Sought: the biaxial strain in the (0001) plane that gives ZrTiSe2S2 (P3m1) a mean nearest-neighbour distance of 2.5175 Å ± 0.0010 Å. Method: PBE+D3(BJ). Program: GPAW. Calculations are available only at -3, -2, -1 and 0 %.

At -2 %, the calculation yields 2.5138 Å. It is known that stretching a crystal usually moves its atoms apart. As the value so far is too low, the search continued with -1 %. The result was 2.5202 Å. Neither -2 % nor -1 % gives a result within the tolerance, although the target 2.5175 Å lies between their results and no setting lies between them. The better of the two is -1 %, at 2.5202 Å. The linear estimate for the target is about -1.4 %.